The aim is to find the shear strain between [0001] and [1-100] giving BaTiO3 (P6_3/mmc) a mean nearest-neighbour distance of 2.0904 Å, accurate to 0.0020 Å. Each run is a PET-OMAD-S calculation in UPET. We can run calculations at 0, +2.25, +4.5 and +6.75 % and at no other settings.

The first run, at 0 %, gives 2.1298 Å. The first run used the setting at one end of the range, and its value came out too high. That leaves only the settings on one side, so +2.25 % is tried next. It gives 2.1177 Å. Drawing a straight line through the last two results puts the target at roughly +7.3 %. We therefore run at +6.75 %, the closest setting available, and get 2.0908 Å. This meets the target of 2.0904 Å within the tolerance, so no further runs are needed.